I searched for the isotropic strain at which the shortest interatomic distance of GaAs (rock salt) is 2.763 Å, give or take 0.010 Å, using PBE in the unnamed plane-wave code. For the setting itself, the options are limited to -3.98, 0, +2.67 and +5.47 %.

I started at 0 %, which gave 2.697 Å. With the current value too low, and given that stretching the lattice lengthens the bonds, the sensible next step was +2.67 %. It produced 2.769 Å. That was close enough, so the search ended after two runs. For exactly 2.763 Å, interpolating between the runs suggests roughly +2.45 %.